For TiNiSi4 (Amm2), the pressure is varied until the calculated lattice parameter a equals 3.5732 Å within 0.0020 Å. All runs use r2SCAN in VASP 6.6.1. Calculations are available only at the following settings: 0, 2, 4 and 8 GPa.

A first calculation at 4 GPa yields 3.5635 Å. With the result too low, the next setting is chosen on the side indicated by physics: pressure usually shortens the lattice parameters. The run at 0 GPa returns 3.5853 Å. Using a linear estimate from the last two runs, the target lies at about 2.2 GPa. The nearest available setting, 2 GPa, gives 3.5740 Å. This satisfies the tolerance, and the search is concluded.